## Band gap of Sc2Ge2Se2S3 (P3m1) as a function of biaxial strain in the (0001) plane

The question is which biaxial strain in the (0001) plane brings the band gap of Sc2Ge2Se2S3 (P3m1) to 1.00 eV, with a tolerance of 0.01 eV. It is answered with rVV10 calculations in VASP. Only the following settings can be computed: -1, -0.5, 0, +0.5 and +1 %.

At 0 %, the first calculation gives 0.98 eV. A second run at +0.5 % is needed to establish the direction, since the first value is too low. It gives 0.95 eV. Fitting a straight line to the last two results puts the target near −0.33 %. The run is made at −0.5 %, the nearest available setting, giving 1.00 eV. With this result the target of 1.00 eV is met within the tolerance, after three runs in total.